Search over pressure for a wanted lattice parameter b in Pb6SeS5 (C2/m)

Runs with PET-OMat-S in UPET are to find the pressure at which the lattice parameter b of Pb6SeS5 (C2/m) is 4.169 Å, within 0.005 Å. Runs are possible only at 0, 1, 2 and 4 GPa.

Beginning at 0 GPa: 4.270 Å. The result so far is too high, and pressure usually shortens the lattice parameters. 1 GPa is therefore next and gives 4.241 Å. A straight line through the last two runs reaches the target near 3.5 GPa. The nearest available setting is 4 GPa, which gives 4.172 Å. That meets the target of 4.169 Å within tolerance after three runs. Search complete.

Below is every run from this text, in run order.

```
pressure (GPa)  b (Å)
0               4.270
1               4.241
4               4.172
```